## The thickness of a film with (111) faces at which Pd (fcc) reaches a given density of states near the Fermi level

Let us ask at what thickness of a film with (111) faces the density of states near the Fermi level of Pd (fcc) equals 2.205 states/eV per atom, allowing a tolerance of 0.002 states/eV per atom. The answer comes from calculations with PBEsol, made in VASP. For this question the available settings are 6.7, 9, 11.2 and 13.4 Å, and the answer must be drawn from among them.

The search starts at 13.4 Å, where the calculation gives 2.196 states/eV per atom. The first run used a setting at one end of the available range, and its value came out too low. Only the settings on one side of it therefore remain, and the next is 11.2 Å, which gives 2.205 states/eV per atom. The target of 2.205 states/eV per atom is thus met within the tolerance, and the search ends.